We want the biaxial strain in the (010) plane at which the mean nearest-neighbour distance of TiTa2NbC4 (Cm) comes to 2.1954 Å, give or take 0.0060 Å, and we are finding it with SevenNet-l3i5 in SevenNet. Runs are only possible at -3, -1.5, 0, +1.5 and +3 %.

We started at 0 % and got 2.2127 Å. Our current value is too high, and stretching a crystal usually moves its atoms apart. That tells us which side to search, so the next setting was -1.5 %, giving 2.1826 Å. Settings -1.5 % and 0 % are neighbours, and the target of 2.1954 Å lies between their results, but neither result is within the tolerance. The closest is -1.5 %, with 2.1826 Å. A straight line between the two results reaches 2.1954 Å at about -0.9 %.